Among 16 crystals that contain indium, I looked for one with a band gap of 1.03 eV (within 0.10 eV), calculating the candidates one after another with r2SCAN in the unnamed plane-wave code.

Here are the values of formation energy for the candidates, all from earlier calculations:

\begin{tabular}{lrr}
\hline
candidate & structure & formation energy (eV/atom) \\
\hline
GaInAg2 & P4/mmm & 0.053 \\
In4As3P & Amm2 & -0.383 \\
LuGa2InO6 & P-3m1 & -2.467 \\
Nb3In & P4/mmm & -0.086 \\
AlIn3Se4 & Pm-3m & -0.475 \\
Al2Ga3InP6 & P1 & -0.564 \\
ScAl2InO6 & R3 & -3.025 \\
AlIn4Sb5 & R3m & -0.235 \\
TaInS2 & P6\_3/mmc & -1.023 \\
AlInSbAs & Pm & -0.344 \\
InBiO3 & R3c & -1.535 \\
Al2GaIn3N6 & Cm & -0.583 \\
GaIn2Sb3 & P-3m1 & -0.002 \\
In4SbAsP2 & Amm2 & -0.308 \\
Ga3InSbP3 & R3m & -0.343 \\
In2S3 & R-3c & -0.768 \\
\hline
\end{tabular}

For crystals that contain indium, earlier results show that the band gap is mostly smaller where the formation energy is higher, so the search follows that trend.

1. First up is AlInSbAs, with a result of 0.52 eV.
2. The value falls short, so the next choice is In2S3, whose formation energy of -0.768 eV/atom is lower. Its result is 1.01 eV.

Since this meets the target value 1.03 eV, the search is finished.